A screen of crystals that contain indium for a target effective hole mass

The question here is which of 10 crystals that contain indium has an effective hole mass of 0.398 mₑ to within 0.020 mₑ. We calculate the effective hole mass candidate by candidate with PBEsol, using VASP 6.6.1. For reference, the table below lists the band gap of each candidate, taken from earlier calculations.

| candidate | band gap (eV) |
|---|---|
| Al2Ga9InN12 (P31m) | 2.0 |
| LiInTe2 (I4/mcm) | 0.4 |
| ScAl4InN6 (C2/m) | 2.4 |
| In3SbS3 (R3c) | 0.9 |
| AlGaInAs3 (Cm) | 0.5 |
| AlGa3InAs5 (C2) | 0.4 |
| YIn4N5 (I4/m) | 0.6 |
| Al2In2SeS5 (C2) | 1.2 |
| Y3Al2InN6 (Cm) | 1.4 |
| AlIn2As2P (Pm) | 0.4 |

We are guided by earlier results for crystals that contain indium, in which a larger band gap mostly came with a larger effective hole mass. First in line is Y3Al2InN6. Its effective hole mass is 0.685 mₑ. To bring the result down, we pick a crystal with a smaller band gap, namely YIn4N5 (0.6 eV), and obtain 0.554 mₑ. This is too high, so we turn to a crystal with a smaller band gap: LiInTe2, whose band gap is 0.4 eV. It gives 0.412 mₑ. This is within the tolerance of the target value, so this crystal is the one we were looking for, found after three runs.